The task is to find, among 15 crystals that contain aluminium, a crystal whose density of states near the Fermi level is 0.68 states/eV per atom within 0.02 states/eV per atom. Each candidate is calculated in turn with PBE+D3(BJ), using CP2K 2026.2. Known values of the mean atomic mass for the candidates are listed here.

| candidate | mean atomic mass (u) |
|---|---|
| AlPN2 (P-4m2) | 21.5 |
| AlGaTeSe2 (R3m) | 76.4 |
| AlInSbN (P3m1) | 69.4 |
| Al3Ag (C2/m) | 47.2 |
| LaZn2Al2 (P-3m1) | 64.7 |
| Al5Cu4Ag (C2/m) | 49.7 |
| AlAs (NiAs type) | 51.0 |
| BaAlGa (P-6m2) | 78.0 |
| AlB3P2N2 (P3m1) | 18.7 |
| SrAl4 (I4/mmm) | 39.1 |
| GaAlAs2 (R-3m) | 61.6 |
| AlP3N4 (Pmm2) | 22.0 |
| Al3Ag2 (P-3m1) | 59.3 |
| Al2PN (P-4m2) | 24.7 |
| Al2CuS4 (R3m) | 35.1 |

Earlier results for crystals that contain aluminium show that those with a higher mean atomic mass mostly have a higher density of states near the Fermi level. This guides the choice of the next candidate.

The first candidate is GaAlAs2, with a density of states near the Fermi level of 0.49 states/eV per atom.

Too low, so we move to a higher mean atomic mass. For AlGaTeSe2, with 76.4 u, the result is 0.25 states/eV per atom.

The rule of thumb fails for AlGaTeSe2, whose result moved away from the target. The mean atomic mass is therefore not the only thing that counts. With the result below the target, the search moves to a higher mean atomic mass and takes BaAlGa (78.0 u), which gives 0.69 states/eV per atom.

That meets the tolerance. The search ends here after three runs.